Searching among crystals of three elements for a given band gap

Which of 11 crystals of three elements has a band gap of 2.325 eV, within 0.090 eV? To answer this, we calculate the band gap of one candidate after another with RPBE in VASP 6.6.1.

The formation energy of each candidate is known from earlier calculations and is listed in the following table.

```
candidate,formation energy (eV/atom)
LaTaO4 (P-4m2),-2.73
Li4Mg3Bi (Im-3m),-0.18
ScAlN2 (P4/mmm),-1.21
PtIrSi2 (P4/mmm),-0.22
Sc3In2N5 (I4/mmm),-0.83
HfSi2N4 (I-42d),-0.97
Ge2SnO6 (C222),-1.36
ScAl3N4 (Pm-3m),-1.07
TiWN (P3m1),-0.64
TaMoN2 (Pmm2),-0.57
TaGaC2 (P6_3mc),0.19
```

Since earlier results for crystals of three elements show that a higher formation energy mostly accompanies a smaller band gap, we let the formation energy guide the choice.

1. The search starts at Li4Mg3Bi, whose calculated band gap is 0.000 eV.
2. The result falls short of the target. We therefore turn to Ge2SnO6, whose formation energy is lower at -1.36 eV/atom, and obtain 2.346 eV.

This meets the requirement, and the search is complete after two runs.